Screening crystals of space group C2 for a given band gap

Among 14 crystals of space group C2, one with a band gap of 2.665 eV, within 0.200 eV, is sought. Calculations use PBE in SIESTA 5.4.2, for one candidate at a time.

The table below gives the mean nearest-neighbour distance of every candidate. These values come from earlier calculations.

```
candidate    mean nearest-neighbour distance (Å)
LaTa2AlS8                                   2.40
HfSi2O6                                     1.68
Si3GeO8                                     1.66
Al4N3F3                                     1.89
Al3InAs2P2                                  2.44
MgZn2O3                                     2.00
Al2GaIn2As5                                 2.53
Si3C                                        1.95
Y4N3F3                                      2.26
Ta3NbP4                                     2.54
SiGe3S8                                     2.22
Mg10GaTl                                    3.11
Cd4CuAuSn4                                  2.77
ZnSi2SnO7                                   1.72
```

For crystals of space group C2, a larger mean nearest-neighbour distance mostly goes with a smaller band gap. The search uses this trend to pick candidates.

For HfSi2O6, the first candidate, the band gap is 5.175 eV. This is too high. So a crystal with a larger mean nearest-neighbour distance is next: LaTa2AlS8, with a mean nearest-neighbour distance of 2.40 Å. It gives 0.899 eV. From the last two results, a linear estimate gives a mean nearest-neighbour distance of about 2.10 Å. Among the remaining crystals, MgZn2O3 is nearest, at 2.00 Å. The calculation gives 1.541 eV. This is too low. So a crystal with a smaller mean nearest-neighbour distance is next: ZnSi2SnO7, with a mean nearest-neighbour distance of 1.72 Å. It gives 2.754 eV. The crystal matches the target within the tolerance. The search ends.